Selection of gallium vacancies by defect formation energy

Among 8 gallium vacancies, a crystal with a defect formation energy of 2.774 eV within 0.200 eV is sought. The defect formation energy is obtained for one candidate after another from r2SCAN+rVV10 calculations in the unnamed code. For each candidate, the maximum shift of a host atom is already known from previous calculations and is listed below.

| candidate | crystal structure | defect | max. shift of a host atom (Å) |
|---|---|---|---|
| Lu3GaO6 | R-3 | Ga vacancy (site 2 of 2), cell of 39 atoms | 0.169 |
| Sc3Ga2InN6 | Cm | Ga vacancy (site 2 of 2), cell of 23 atoms | 0.187 |
| Ga8Se5S3 | P3m1 | Ga vacancy (site 1 of 8), cell of 47 atoms | 0.536 |
| GaInS3 | R3c | Ga vacancy, cell of 39 atoms | 0.237 |
| Al3Ga5N8 | P3m1 | Ga vacancy (site 5 of 5), cell of 47 atoms | 0.182 |
| Mn2Ga2S5 | P-3m1 | Ga vacancy, cell of 35 atoms | 0.239 |
| GaIn3Se4 | P3m1 | Ga vacancy, cell of 31 atoms | 1.146 |
| Al4Ga4Sb5As3 | Cm | Ga vacancy (site 2 of 4), cell of 31 atoms | 0.573 |

For gallium vacancies, earlier results indicate that the defect formation energy is mostly lower where the maximum shift of a host atom is larger. This trend is used to select the next candidate.

For the Ga vacancy in Ga8Se5S3, the first candidate, the calculated defect formation energy is 3.618 eV. To lower the result, the next crystal has a larger maximum shift of a host atom: the Ga vacancy in Al4Ga4Sb5As3, at 0.573 Å. Its calculation gives 2.676 eV. This crystal meets the target of 2.774 eV within the tolerance and is the one sought.